**Finding a target formation energy within crystals of space group P6_3/mmc**

Among 12 crystals of space group P6_3/mmc, I search for a formation energy of -1.83 eV/atom within 0.10 eV/atom, using TPSS in VASP 6.6.1 for one candidate after another.

From earlier calculations, I already have the mean nearest-neighbour distance for every candidate:

| candidate | mean nearest-neighbour distance (Å) |
|---|---|
| Al3Ge | 2.847 |
| TiAlAu | 2.658 |
| Al3Si | 2.771 |
| Na2MgPb | 3.172 |
| TiN | 2.027 |
| ZrN | 2.181 |
| ScN | 2.154 |
| TiAlAg | 2.668 |
| RuSi | 2.337 |
| MgIn2Pb | 3.120 |
| YAlO3 | 1.938 |
| SrO | 2.477 |

In earlier results for crystals of space group P6_3/mmc, the formation energy mostly rises with the mean nearest-neighbour distance, so a larger mean nearest-neighbour distance points to a higher formation energy. I picked candidates on that basis.

I start with TiAlAg, whose formation energy comes out at -0.16 eV/atom. Since the value is above the target, I choose ScN, whose mean nearest-neighbour distance is smaller at 2.154 Å. Its result is -1.87 eV/atom. This is the crystal I was looking for.